## Biaxial strain in the (0001) plane required for a target maximum zone-centre phonon frequency without LO shift in Cd2TeSe (P3m1)

This entry documents a search for the biaxial strain in the (0001) plane at which Cd2TeSe (P3m1) attains a maximum zone-centre phonon frequency without LO shift of 214.63 cm⁻¹ (tolerance 0.60 cm⁻¹), using bond-order in LAMMPS. The search is restricted to the computed settings, namely -1.5, 0, +1.5 and +3 %.

The first run, at +3 %, gives 206.15 cm⁻¹. A value that is too low at the outermost setting leaves only one direction open. This was the outcome of the first run, and the search continued with +1.5 %, which gave 210.73 cm⁻¹. From the last two points, a linear estimate puts the target at roughly +0.2 %. The nearest setting is 0 %, where the result is 214.77 cm⁻¹. This is within the tolerance, and the search ends here.